Among 11 crystals that contain molybdenum, the aim was a maximum zone-centre phonon frequency without LO shift of 240.39 cm⁻¹ to within 20.00 cm⁻¹. Each candidate was calculated in turn with PBEsol in VASP 6.6.1.

Each candidate's mean nearest-neighbour distance, taken from earlier calculations, is given in the table.

```
candidate	structure	mean nearest-neighbour distance (Å)
WMo3	Immm	2.71
IrMoO5	Pmma	1.91
NbCo2Mo	P4mm	2.49
MoN	P6_3/mmc	2.15
Ti3MoSi2	P-3m1	2.56
Mo3Si	Pm-3n	2.50
Sr2MoO4	I4/mmm	2.12
TiMoN	I4_1md	2.04
MoN	rock salt	2.15
Mo2N	rutile	2.01
TiTaMo2	Cmm2	2.68
```

The choice was guided by earlier results for crystals that contain molybdenum: a larger mean nearest-neighbour distance mostly went with a lower maximum zone-centre phonon frequency without LO shift.

We started with Mo3Si, which gave 338.92 cm⁻¹. The result was above the target, so TiTaMo2 came next, at a larger mean nearest-neighbour distance of 2.68 Å. It gave 234.85 cm⁻¹. That matched the target of 240.39 cm⁻¹, so the search stopped after two runs.